This search looks for the pressure that gives Ta3As5 (Pmmm) a volume per atom of 16.12 Å³, within 0.07 Å³. All runs use r2SCAN in VASP. The choice is limited to 0, 4, 8 and 12 GPa. Runs at other settings are not possible.

The search starts at 0 GPa, which gives 17.05 Å³. The value so far is too high. It is known that pressure lowers the volume per atom. So the next setting is 4 GPa. It gives 16.62 Å³. The last two points on a straight line give about 8.7 GPa for the target. The run goes to 8 GPa, the nearest option, and gives 16.25 Å³. Not far enough yet. Going on to 12 GPa gives 15.91 Å³. The search ends without a match. Settings 8 GPa and 12 GPa bracket the target of 16.12 Å³. Neither is close enough. 8 GPa comes closest, with 16.25 Å³. Interpolating between the two gives about 9.5 GPa.